# Matching a desired effective electron mass within crystals that contain scandium

Using SIESTA at the PBEsol level, we calculate the effective electron mass of 13 crystals that contain scandium one at a time until a value of 1.86 mₑ, within 0.04 mₑ, is found. Structural relaxation was carried out beforehand at the PBE level. The table below gives the band gap of each candidate, taken from previous calculations.

```
candidate   structure  band gap (eV)
LaScAl2O6       P-3m1          3.371
CaYScO4          I4mm          3.363
Sc4Ga3BN8          Pm          1.986
Sc3InBN5          R3m          0.690
Sc4InN5          R-3m          0.415
ScTaO4         P2_1/c          3.590
Sc2InN3         P-3m1          0.432
ScIn3Cu4O8       C2/m          0.589
LuScTa2O8          P2          3.925
La3ScAl2O9     P4/mmm          2.895
Sc2AlInO6          R3          3.678
ScZn2Ga3O8       R-3m          2.376
ScAlGa2N4          Pm          2.590
```

For crystals that contain scandium, earlier data suggest that the effective electron mass is mostly larger where the band gap is larger, which is used to direct the search. The search starts with Sc4Ga3BN8, yielding 0.33 mₑ. As this falls short of the target, a crystal with a larger band gap is chosen next: LuScTa2O8, with 3.925 eV, which gives 1.87 mₑ. The target is reproduced within the tolerance, and this crystal is accordingly selected.